# Crystals that contain sulfur: selection by minimum direct gap

Calculations with HSEsol in the unnamed plane-wave code are made for one candidate at a time to find which of 10 crystals that contain sulfur has a minimum direct gap of 1.8 eV to within 0.1 eV. The crystal structures were relaxed with PBEsol beforehand.

The known mean atomic mass of each candidate is listed below.

<table>
<tr><th>candidate</th><th>structure</th><th>mean atomic mass (u)</th></tr>
<tr><td>In2CdS4</td><td>spinel</td><td>67</td></tr>
<tr><td>CaPb3Se2S2</td><td>P4/mmm</td><td>110</td></tr>
<tr><td>Li2H6SeSO10</td><td>P1</td><td>15</td></tr>
<tr><td>CdZnS2</td><td>P-4m2</td><td>60</td></tr>
<tr><td>HgSO4</td><td>Pmn2_1</td><td>49</td></tr>
<tr><td>La2ZrFeS6</td><td>Fm-3m</td><td>62</td></tr>
<tr><td>Zn3Be2SeS4</td><td>R3m</td><td>42</td></tr>
<tr><td>Zr2HfSnS2O6</td><td>Fmm2</td><td>53</td></tr>
<tr><td>TaCu3S4</td><td>P-43m</td><td>62</td></tr>
<tr><td>Zn3Cd2SeS4</td><td>R3m</td><td>63</td></tr>
</table>

Among crystals that contain sulfur, a higher mean atomic mass has mostly gone with a smaller minimum direct gap in earlier results, and the search uses this to choose the next candidate.

First candidate: TaCu3S4. Calculated minimum direct gap: 3.4 eV. The value exceeds the target. Next is In2CdS4, which has a higher mean atomic mass (67 u). Result: 2.3 eV. Too high. Moving to a higher mean atomic mass, CaPb3Se2S2 (110 u) is calculated and yields 0.4 eV. Search stopped. Judging by the results and the rule that guided the search, the mean atomic mass of the wanted crystal should lie between 67 u and 110 u. None of the candidates left untried has a mean atomic mass in that range. The closest result came from In2CdS4, at 2.3 eV. In total, three runs were made.